## Finding a suitable volume per atom among crystals that contain magnesium

This search looked for a crystal among 12 crystals that contain magnesium with a volume per atom of 13.93 Å³, within 0.60 Å³. The volume per atom was computed one candidate at a time, with MACE-MPA-0 in MACE. The following table lists the candidates with their mean atomic mass, which did not need to be calculated.

```
candidate       structure  mean atomic mass (u)
MgAl2         cubic Laves                 26.09
Mg2Cu4SiSn          P-3m1                 56.20
Mg2AlInP2O10         P2_1                 25.77
Mg3SiTe              Pmmm                 45.72
MgHfFe2Re2             Pm                114.48
Sr4MgTi3O10         I-4m2                 37.69
Mg2SiSnN4            Ama2                 31.43
Mg2ZrGeO6              R3                 30.85
Sr2Mg3InAg2          I4mm                 72.34
MgPbS2             P4/mmm                 73.91
NaMgSb             P6_3mc                 56.35
BaMgSO               Cmcm                 52.42
```

For crystals that contain magnesium, earlier results had shown that a higher mean atomic mass mostly went with a larger volume per atom. The next candidate was chosen with this in mind.

I started with Sr2Mg3InAg2, which gave 26.54 Å³. Since the result was above the target, I moved to a lower mean atomic mass and took Mg2AlInP2O10 (25.77 u). This gave 13.70 Å³. Since this was close enough to 13.93 Å³, this crystal was the one looked for and the search ended after two runs.